At what biaxial strain in the (0001) plane does the strain normal to the plane of SnSeS (P3m1) reach 0.498 %, to within 0.100 %? We answer this with calculations using PBE+D3(BJ) in VASP. The set of available settings is limited to -1, -0.5, +0.5 and +1 %.

We start at −1 %, which gives 0.925 %.

The current value is too high, and a crystal that is stretched in a plane usually gets thinner across it. This points towards −0.5 %, where the result is 0.473 %.

This is within the tolerance, so the search stops here.